Which of 12 crystals of space group P2/m that contain carbon has a density of 2.80 g/cm³, within 0.40 g/cm³? The density is calculated for one candidate at a time with PBE in VASP. For all candidates the mean atomic mass is known in advance.

```
candidate  mean atomic mass (u)
TlAgB4C4                     40
HfTaC2                       96
TiTa2NbC4                    69
CaIn2C2                      59
AlAgB4C4                     23
MgPbB4C4                     32
Li3CuB4C4                    15
InAgB4C4                     31
TiTaC2                       63
TaNbW2C4                     86
Hf2TaNbC4                    85
ZrTaC2                       74
```

The candidates are crystals of space group P2/m that contain carbon. In earlier results for such crystals, a higher mean atomic mass mostly went with a higher density. This rule guides the search.

The first candidate is InAgB4C4. Its density comes out at 4.57 g/cm³. The value is too high. So the next pick is Li3CuB4C4, whose mean atomic mass is lower, at 15 u. It gives 3.04 g/cm³. This is the crystal sought. The search took two runs.